This memo sets out a search for the biaxial strain in the (001) plane giving SnSb (Pmna) a mean nearest-neighbour distance of 3.013 Å within 0.006 Å, using PBEsol calculations in VASP. Calculations can only be run at the following settings: -3, -2, -1 and 0 %.

Starting at 0 %, the value obtained is 3.060 Å. Because stretching a crystal usually moves its atoms apart, a value that is too high points towards -1 %. That setting is run next and yields 3.031 Å. Drawing a straight line through the two most recent results puts the target near -1.6 %. At -2 %, the closest available setting, the result is 3.001 Å. No available setting is acceptable. The results for -2 % and -1 %, adjacent in the range, lie either side of the target of 3.013 Å but both outside tolerance. -2 % gives the nearer value, 3.001 Å, and linear interpolation suggests about -1.6 %.